# Adjusting the biaxial strain in the (100) plane to set the volume per atom of HfO2 (C2/m)

The question here is at which biaxial strain in the (100) plane the volume per atom of HfO2 (C2/m) reaches 14.649 Å³, within 0.020 Å³. We answer it with PBE calculations in VASP. For this question the available settings are -1.6, -0.8, 0, +0.8 and +1.6 %. Intermediate values cannot be run.

The search begins at -0.8 %, with a result of 14.534 Å³.

The result so far is too low, and stretching a crystal usually gives it more volume. On that basis the search continues with 0 %, which returns 14.651 Å³.

That is close enough to the target of 14.649 Å³, and the search stops after two runs.